This part of the data set records a search for the strain along [110] under uniaxial stress that brings the uniaxial stress of Ca2ZnN2 (I4/mmm) to -3.6 GPa, to within 0.3 GPa, using calculations with PBE in CP2K. The settings available for runs are -2.4, -1.2, +1.2 and +2.4 %, and each run uses exactly one of them.

The initial run is made at +1.2 % and gives 1.4 GPa. The result up to here was too high. Given that more stretching needs more tensile stress, the appropriate next setting was -1.2 %, and it gave -1.6 GPa. Drawing a straight line through the two most recent results puts the target at about -2.8 %. The closest setting that can be used is -2.4 %, which gives -3.4 GPa. This meets the target of -3.6 GPa within the tolerance, and the search stopped after three runs in total.